Calculations with LDA in SIESTA are used to find the pressure at which FeSi (P2_13) has a change in volume per atom of -1.29 %, to within 0.20 %. No settings other than 2, 4, 6 and 8 GPa were considered in the runs.

The search is started at 6 GPa, which gives -2.28 %. With the value too low and only one run available, the direction is unknown. A second run is therefore made at 2 GPa, giving -0.80 %. From the last two runs, a straight line suggests about 3.3 GPa. The closest setting available is 4 GPa, which yields -1.56 %. No setting meets the target. The neighbouring settings 2 GPa and 4 GPa give results on either side of -1.29 %, but neither lies within the tolerance. The closer of the two is 4 GPa, with -1.56 %. Linear interpolation between them reaches the target at about 3.3 GPa.